Our question: which of 10 crystals that contain lanthanum has a mean nearest-neighbour distance of 2.019 Å, within 0.030 Å? We calculate the mean nearest-neighbour distance for one candidate at a time, with AM05 in Quantum ESPRESSO. We already know the mean atomic mass for every candidate. Here it is:

```
candidate	structure	mean atomic mass (u)
La2MgSiO6	P4/mmm	43
RbLaO2	R-3m	64
LaTe	rock salt	133
LaLuO3	P3m1	72
La2MgO4	I4/mmm	52
LaAl2BiO6	P4/mmm	50
La2YScO6	P3m1	51
LaYAl2O6	P4/mmm	38
LaAl2Ge2	P-3m1	68
LaZn5	P6/mmm	78
```

Among crystals that contain lanthanum, a higher mean atomic mass mostly goes with a larger mean nearest-neighbour distance. This guides our choice.

First up: LaZn5. We get a mean nearest-neighbour distance of 2.678 Å. Since the value exceeds the target, the next candidate should have a lower mean atomic mass. This is LaYAl2O6, at 38 u, which yields 2.010 Å. So this is the crystal that matches the target of 2.019 Å. The search ends.